Here we search for the biaxial strain in the (0001) plane that gives WMoTe2Se2 (P3m1) an effective hole mass of 1.011 mₑ, within 0.030 mₑ. Each run is a calculation with rev-vdW-DF2 in VASP 6.6.1. We can only run the calculations at the following settings: -2, -1, 0, +1 and +2 %. Values in between are not available.

The calculation at 0 % comes first and gives 1.145 mₑ. Since the value is too high and we do not yet know which way to go, we add a run at +1 %, which gives 1.008 mₑ. That is close enough to the target of 1.011 mₑ, so the search stops here after two runs. An interpolation between the runs puts the exact value of 1.011 mₑ at about +0.98 %.